**Selection from crystals of space group F222 for a given lattice parameter a**

11 crystals of space group F222 are candidates. Target lattice parameter a: 6.22 Å, within 0.03 Å. Each is calculated in turn with LDA in GPAW.

Each candidate with its known mean atomic mass:

```
candidate   mean atomic mass (u)
NbMoSi2Ge2                  65.0
HfTaSi4                     78.6
Al3Cd5                      80.4
TiWSi4                      57.3
TiTaSi2Ge2                  71.7
Zn5Al3                      51.0
TiMoSi4                     42.7
TiTaSi4                     56.9
TaNbSi4                     64.4
TiVSi4                      35.2
ZrTaSi4                     64.1
```

Among crystals of space group F222, a higher mean atomic mass has mostly gone with a larger lattice parameter a in earlier results. The choice follows this. Run 1 is TiTaSi4, with lattice parameter a at 4.75 Å. The result is too low, so Al3Cd5 follows, its mean atomic mass higher at 80.4 u. Result 6.22 Å. This crystal meets the target of 6.22 Å within tolerance. Search ends.